## Maximum zone-centre phonon frequency without LO shift among crystals of space group P-42m

Among 10 crystals of space group P-42m, one is sought whose maximum zone-centre phonon frequency without LO shift equals 660.9 cm⁻¹, to within 20.0 cm⁻¹. Candidates are calculated one after another with PET-OMAD-S, using UPET. The mean atomic mass of each candidate is already known and is listed in the following table.

```
candidate,mean atomic mass (u)
Al2GaInP4,45
TaNbCu6S8,57
CaAl2Te4,86
TaNbCu6Se8,80
B4AsPN2,22
Li2HgI4,103
MgZn5As4,65
Sc6AlInN8,33
Cu2HgI4,119
AlGa2InAs4,73
```

Earlier results for crystals of space group P-42m show that those with a higher mean atomic mass mostly have a lower maximum zone-centre phonon frequency without LO shift, and this tendency guides the choice of candidates.

The first candidate is AlGa2InAs4, and its maximum zone-centre phonon frequency without LO shift comes out at 337.5 cm⁻¹. As the result is too low, Sc6AlInN8 is chosen next, its mean atomic mass of 33 u being lower. It produces 671.1 cm⁻¹. The result matches the target of 660.9 cm⁻¹, so this crystal is the one sought, found after two runs.